I wanted to know at which biaxial strain in its plane the maximum zone-centre phonon frequency without LO shift of TaS2 (single layer) would come to 398.27 cm⁻¹, within 0.50 cm⁻¹. This was worked out with PBEsol calculations in VASP. Because runs were possible at -1.6, -0.8, 0, +0.8 and +1.6 % only, the search was restricted to this set of settings.

The search began at -0.8 %, with a result of 396.04 cm⁻¹.

The value was below the target. Since one run could not show the direction, a second run was made at -1.6 %, which gave 398.61 cm⁻¹. The result was within the tolerance, and the search ended here after two runs.